# A target ionisation energy among films that contain tellurium

This brief searches 10 films that contain tellurium for an ionisation energy of 5.412 eV within 0.040 eV. Candidates are calculated one by one with PBEsol in the unnamed code. For each candidate, the mean nearest-neighbour distance from earlier calculations is as follows.

| candidate | crystal structure | film | mean nearest-neighbour distance (Å) |
|---|---|---|---|
| Mg2Zn3Te5(010) | R3m | 8.7 Å | 2.6295 |
| Pb4TeSe2S(110) | P4mm | 9.2 Å | 2.8708 |
| Al2CuAgTe4(100) | I-42m | 15.2 Å | 2.5627 |
| GeSn4Te5(11-20) | R-3m | 8.8 Å | 2.9116 |
| Mg2Zn2CdTe5(010) | Imm2 | 6.7 Å | 2.6760 |
| CdCu2SiTe4(100) | I-42m | 15.2 Å | 2.5345 |
| GeSnSb2Te5(010) | Cm | 12.2 Å | 2.8398 |
| MgAg2GeTe4(100) | I-42m | 15.8 Å | 2.6485 |
| Cu2GeTeS2(100) | Imm2 | 7.8 Å | 2.2756 |
| Zn4CdTeSe4(11-20) | R3m | 6.1 Å | 2.4437 |

Earlier results suggest that, within films that contain tellurium, the ionisation energy is mostly lower where the mean nearest-neighbour distance is larger. This informs the next choice. A first calculation, for Al2CuAgTe4(100), gives 5.045 eV. That is too low. The next candidate has a smaller mean nearest-neighbour distance: CdCu2SiTe4(100) (2.5345 Å), which gives 5.231 eV. Too low, so the search moves to a smaller mean nearest-neighbour distance and takes Zn4CdTeSe4(11-20), with 2.4437 Å. The result is 5.561 eV. Search closed without a match. On the results so far and the rule guiding the search, the wanted crystal should have a mean nearest-neighbour distance between 2.4437 Å and 2.5345 Å, but none of the untried candidates falls within that range. The nearest result was that of Zn4CdTeSe4(11-20), at 5.561 eV.